Which of 13 crystals of four elements has a minimum direct gap of 1.898 eV, within 0.200 eV? To find out, the minimum direct gap was calculated for one candidate after another with PBE0@PBE in GPAW. The geometries come from an earlier relaxation with PBE.

The mean atomic mass of each candidate is already known and is listed in the table below.

| candidate | mean atomic mass (u) |
|---|---|
| ZrHfSn2O6 (P4/mmm) | 60.31 |
| NaZr2BiO6 (Fm-3m) | 51.04 |
| Tl2SnPbI6 (P4/mmm) | 149.61 |
| Li2AlAgN2 (Pmn2_1) | 29.46 |
| BaZrAl2O6 (R32) | 37.85 |
| BaLiGaF6 (P312) | 36.44 |
| Sr2MgWO6 (I4/m) | 47.94 |
| CaAgOF (P4/nmm) | 45.74 |
| BeCd2HgTe4 (Pm) | 118.10 |
| LuYAl2O6 (I-42m) | 41.38 |
| NaYZr2O6 (Amm2) | 39.03 |
| NaLaHf2S6 (Amm2) | 71.12 |
| Pb6Te3Se2S (C2/m) | 151.33 |

Previous results indicate that, for crystals of four elements, those with a higher mean atomic mass tend to have a smaller minimum direct gap. I used this to select the candidates.

1. The first candidate is Pb6Te3Se2S, and its minimum direct gap comes out as 1.634 eV.
2. Since the result is too low, I moved to BeCd2HgTe4, whose mean atomic mass is lower at 118.10 u, and this gives 1.966 eV.

As this falls within the tolerance, this crystal is the one sought, and no further crystals were examined.